We want to find the pressure at which NbGa3 (I4/mmm) has a density of 8.387 g/cm³, within 0.040 g/cm³. The runs are done with PBEsol, using the unnamed code. It is worth stating the constraint explicitly: the only settings available for runs are 0, 5, 10 and 15 GPa.

The first calculation is done at 0 GPa. It gives 8.120 g/cm³. The value so far is too low. Since pressure raises the density, the next setting should lie on the side this indicates, and so we take 10 GPa, which gives 8.648 g/cm³.

From a linear estimate based on the last two runs, the target should lie near 5.1 GPa. The run at 5 GPa, as close as the settings allow, gives 8.398 g/cm³. That lies within the tolerance of the target, so the search ends here.